# Determination of the share of Si replaced by Pb at which Si3Ge4Sn (I-42m) attains a given mean nearest-neighbour distance

For Si3Ge4Sn (I-42m), the mean nearest-neighbour distance depends on the share of Si replaced by Pb. The aim is to find the setting that gives 2.47 Å within a tolerance of 0.01 Å, and PBEsol calculations in the unnamed plane-wave code are used for this. It is assumed that runs are possible at 0, 33.3, 66.7 and 100 % and at no other settings.

The first run, at 66.7 %, gives 2.53 Å. As the result lies too high and one run gives no direction, a second calculation is carried out at 0 %. It yields 2.43 Å. Drawing a straight line through the two most recent results places the target at about 27 %. The calculation is carried out at 33.3 %, the setting closest to this, giving 2.47 Å. This is within the tolerance, and the search is ended.

In the table that follows, the runs are reproduced in the sequence in which they were carried out.

```
share replaced (%)	mean nearest-neighbour distance (Å)
66.7	2.53
0	2.43
33.3	2.47
```